Selecting one of the crystals that contain selenium by its minimum direct gap

A crystal with a minimum direct gap of 1.4 eV, within 0.1 eV, is sought among 10 crystals that contain selenium. One candidate at a time is calculated with LDA in FLEUR. Structure relaxation had been done separately with PBE.

The candidates and their known mean atomic masses are listed below.

```
candidate   structure  mean atomic mass (u)
MgSe        rock salt                  51.6
Zn3Te2Se         P3m1                  88.4
Cd3SeS2          P3m1                  80.1
ZnCd2TeSe2       P3m1                  96.0
Zn3Cd5SeS7       P3m1                  66.3
ZnAl2Se4          I-4                  62.2
TlBiSeS          C2/m                 131.1
Mg2PbSe2S       P-3m1                  74.3
Pb2SeS           Pmmm                 131.4
BaCu2Se2       I4/mmm                  84.5
```

We rely on a trend found in earlier results for crystals that contain selenium. A higher mean atomic mass there mostly comes with a smaller minimum direct gap. This trend informs which candidate to try.

The first calculation, for Zn3Te2Se, gives 0.3 eV. The value lies below the target. The next choice is ZnAl2Se4, with a lower mean atomic mass of 62.2 u. It gives 1.9 eV. A linear estimate gives a mean atomic mass of about 70.4 u. Among the remaining candidates, Mg2PbSe2S comes closest at 74.3 u. It gives 1.4 eV. The crystal therefore meets the target. No further candidates were examined.